A search of crystals of three elements for a given density

Goal: a density of 8.436 g/cm³, within 0.300 g/cm³, among 15 crystals of three elements. Candidates are run singly with AM05 in SIESTA.

Candidates and their mean atomic mass, known beforehand:

```
candidate     structure  mean atomic mass (u)
MnZnSe2            P3m1                  69.6
CdHgS2               Cm                  94.3
Na2SeO4            Cmcm                  27.0
VCoSi      half-Heusler                  46.0
Ga2SeO2          I4/mmm                  50.1
La2AuPt            Amm2                 167.5
Rb4MoS4           P-43m                  62.9
Ga2SbAs            P3m1                  84.0
ZrNF       half-Heusler                  41.4
Au3SnSb2           Cmmm                 158.9
CdCuS2             P3m1                  60.0
Ge2CO6             C222                  28.1
TiPtSi2          Pmn2_1                  74.8
TaInSe2           P-6m2                 113.4
CaTl2Sn          P4/mmm                 141.9
```

For crystals of three elements, earlier results link a higher mean atomic mass to a higher density in most cases. This trend guides which candidate comes next.

Ge2CO6 is calculated first and gives 3.549 g/cm³. To raise the value, TaInSe2 (mean atomic mass 113.4 u, so higher) is tried: 8.049 g/cm³. The result is below target. Next is CaTl2Sn, with a higher mean atomic mass of 141.9 u, giving 8.627 g/cm³. The target is met within the tolerance, and this crystal ends the search.